A maximum zone-centre phonon frequency without LO shift of 374.6 cm⁻¹, to within 10.0 cm⁻¹, is sought among 12 crystals that contain vanadium. One candidate at a time is calculated with MACE-MPA-0 in MACE.

For each candidate, the volume per atom from earlier calculations is given in the table below.

```
candidate,structure,volume per atom (Å³)
ZrV2,cubic Laves,16.585
V3Mn3Si2,Pm,11.895
Zr2TiVSi8,P2,14.888
Ba2VSbO6,P4/mmm,14.048
V3Mn3Ga2N2,P-4m2,11.959
Ti2V2Si3Ge,Pm,14.211
TiVN,P4/nmm,11.007
V4ZnC3,P6_3/mmc,10.528
NbVN2,Pmm2,9.956
ScTaV2Re2,Imm2,16.258
Hf2VN3,I4/mmm,10.958
ZrHfV2Si4,Pmm2,15.658
```

The choice is guided by earlier results for crystals that contain vanadium, in which the maximum zone-centre phonon frequency without LO shift is mostly lower where the volume per atom is larger.

The search is begun with TiVN, for which 592.2 cm⁻¹ is obtained.

Too high a value calls for a larger volume per atom, and Ti2V2Si3Ge, with 14.211 Å³, is calculated next, yielding 437.7 cm⁻¹.

A straight line through the last two results puts the target at a volume per atom of about 15.520 Å³. Of the remaining candidates, ZrHfV2Si4 comes nearest (15.658 Å³) and gives 374.8 cm⁻¹.

This crystal is accordingly taken as the one that was looked for, and no further crystals are examined.